# Screening of crystals that contain aluminium for a target mean nearest-neighbour distance

Among 16 crystals that contain aluminium, the aim was to find one with a mean nearest-neighbour distance of 2.7203 Å within 0.0300 Å. The mean nearest-neighbour distance was calculated for one candidate at a time with PET-OMAD-S in UPET 0.3.1. The following table gives the mean atomic mass of each candidate, which was available beforehand.

```json
[
  {"candidate": "Al3Ga3Sb4As2 (Cm)", "mean atomic mass (u)": 77.2},
  {"candidate": "Mg2AlCuSe4 (I-42m)", "mean atomic mass (u)": 56.9},
  {"candidate": "AlIn5N6 (Cm)", "mean atomic mass (u)": 57.1},
  {"candidate": "Al2Ga3SbAs4 (Imm2)", "mean atomic mass (u)": 68.5},
  {"candidate": "AlGa4Sb5 (I-4m2)", "mean atomic mass (u)": 91.5},
  {"candidate": "AlInSbP (R3m)", "mean atomic mass (u)": 73.6},
  {"candidate": "Y2Al3SiSn (Cm)", "mean atomic mass (u)": 57.9},
  {"candidate": "Nb6AlBi (Pm-3)", "mean atomic mass (u)": 99.2},
  {"candidate": "AlGa2Sb2P (P3m1)", "mean atomic mass (u)": 73.5},
  {"candidate": "Al5As2PN2 (R3m)", "mean atomic mass (u)": 34.4},
  {"candidate": "Al3Sb2As (Imm2)", "mean atomic mass (u)": 66.6},
  {"candidate": "AlIn7Sb3As2P3 (Pm)", "mean atomic mass (u)": 89.9},
  {"candidate": "AlGaIn2Sb4 (R3m)", "mean atomic mass (u)": 101.7},
  {"candidate": "La2Al6AgAu (P4mm)", "mean atomic mass (u)": 74.5},
  {"candidate": "Al2GaInN4 (I-4)", "mean atomic mass (u)": 36.8},
  {"candidate": "YAlO3 (R-3c)", "mean atomic mass (u)": 32.8}
]
```

Earlier results for crystals that contain aluminium showed that those with a higher mean atomic mass mostly had a larger mean nearest-neighbour distance. This guided the choice of candidates.

1. A first calculation for Mg2AlCuSe4 yielded a mean nearest-neighbour distance of 2.4476 Å.
2. The value was below the target. A crystal with a higher mean atomic mass, Al3Ga3Sb4As2 at 77.2 u, was calculated next and yielded 2.5467 Å.
3. As the last result was too low, the search moved to a higher mean atomic mass and took AlGa4Sb5 (91.5 u), giving 2.6483 Å.
4. A linear estimate from the two most recent results put the target near a mean atomic mass of 101.6 u. The closest remaining candidate was AlGaIn2Sb4, with 101.7 u, which yielded 2.7112 Å.

This value agreed with the target of 2.7203 Å within the tolerance, and the crystal was taken as the one sought.